The aim here is to find the biaxial strain in the (001) plane at which the density of AsTe (rock salt) reaches 6.66 g/cm³, within 0.01 g/cm³. The calculations use PBEsol in VASP 6.6.1. Calculations were possible only at -1, -0.5, 0, +0.5 and +1 %.

Starting with 0 %, we get 6.72 g/cm³. The value so far is too high. Since stretching a crystal usually lowers its density, the next setting should lie on the side that corrects this, so we try +1 %, which gives 6.61 g/cm³. A straight line through the last two runs reaches the target at about +0.55 %. The nearest available setting is +0.5 %, which gives 6.66 g/cm³. The result is within the tolerance, so the search is complete after three runs in total.

The runs discussed so far are summarised below in the order in which they were performed.

\begin{tabular}{lr}
\hline
strain (\%) & density (g/cm³) \\
\hline
0 & 6.72 \\
1 & 6.61 \\
0.5 & 6.66 \\
\hline
\end{tabular}